Selecting among crystals that contain sodium by band gap

Which of 13 crystals that contain sodium has a band gap of 6.3 eV, within 0.4 eV? We answer this by calculating the band gap of one candidate after another with GLLB-SC in GPAW 26.7.0. The calculations start from structures previously relaxed with r2SCAN.

The candidates and their known mean atomic mass are as follows.

| candidate | structure | mean atomic mass (u) |
|---|---|---|
| NaIO4 | I4_1/a | 35.65 |
| KNa2CuO2 | I4mm | 30.10 |
| NaLiMg2F6 | Amm2 | 19.25 |
| NaLiNb2O6 | R3 | 31.17 |
| NaNbO3 | R-3 | 32.78 |
| NaCNO | R3m | 16.25 |
| Na2SeO4 | Cmcm | 26.99 |
| NaPO3 | R-3c | 20.39 |
| NaNbN2 | R-3m | 35.98 |
| NaF | rock salt | 20.99 |
| Na3SbS4 | I-43m | 39.87 |
| NaBiF6 | R-3 | 43.24 |
| Na2GeO3 | Cmc2_1 | 27.77 |

Among crystals that contain sodium, a higher mean atomic mass mostly goes with a smaller band gap, according to earlier results. The search uses this trend.

We start with KNa2CuO2, which gives 4.1 eV.

Being below the target, the result calls for a lower mean atomic mass. The next candidate, Na2SeO4 at 26.99 u, gives 6.9 eV.

Linear estimation from the last two results points to a mean atomic mass of about 27.66 u. We take Na2GeO3, whose mean atomic mass of 27.77 u is the closest available, and obtain 6.5 eV.

This crystal is therefore the one sought, found after three runs.